## Adjustment of the biaxial strain in the (010) plane to reach a chosen density for Fe4Co3Ni (Pmm2)

This workflow searches for the biaxial strain in the (010) plane that brings the density of Fe4Co3Ni (Pmm2) to 8.31 g/cm³ (tolerance 0.02 g/cm³). Each run is an EAM calculation in LAMMPS 22 Jul 2025. Only the settings -1, 0, +1 and +2 % are available for runs in this workflow.

A first calculation at 0 % returns 8.41 g/cm³.

Because stretching a crystal usually lowers its density and the current value is too high, the workflow selects +1 % as the next setting. It returns 8.30 g/cm³. With this value inside the tolerance, the workflow finishes.